Among 11 films that contain strontium, the one with a surface energy of 0.42 J/m² is to be found, to within 0.03 J/m². The candidates are calculated one at a time in the unnamed code with PBE.

Before the search is started, the known values of mean nearest-neighbour distance for the candidates are listed, taken from earlier calculations.

```
candidate	crystal structure	film	mean nearest-neighbour distance (Å)
Sr2ZrTiO6(100)	I4/m	11.4 Å	2.057
Sr2HfRuO6(100)	I4/m	11.4 Å	2.087
SrClF(100)	P4/nmm	4.2 Å	2.583
SrAg2Hg(001)	Cmcm	15.1 Å	2.963
SrMgO2(001)	Pnma	5.7 Å	2.026
SrCu4As2(10-10)	R-3m	3.6 Å	2.473
Sr2HfSnO6(100)	I4/m	8.7 Å	2.123
SrF2(311)	fluorite	10.6 Å	2.387
SrCeO3(11-20)	P3m1	5.8 Å	2.223
Sr2CuO3(001)	Immm	6.3 Å	2.162
SrCa5(100)	C2/m	9.7 Å	3.859
```

In earlier results for films that contain strontium, crystals with a larger mean nearest-neighbour distance mostly showed a lower surface energy. Candidates are therefore picked with this trend in mind.

The search is started with SrMgO2(001). Its surface energy comes out as 0.91 J/m². A larger mean nearest-neighbour distance should bring the value down, so SrAg2Hg(001) is chosen, with 2.963 Å. Its result is 0.62 J/m². This result is too high, so a crystal with a larger mean nearest-neighbour distance is chosen next: SrCa5(100), whose mean nearest-neighbour distance is 3.859 Å. It gives 0.43 J/m². Since the result is close enough to the target, 0.42 J/m², this crystal is taken as the answer.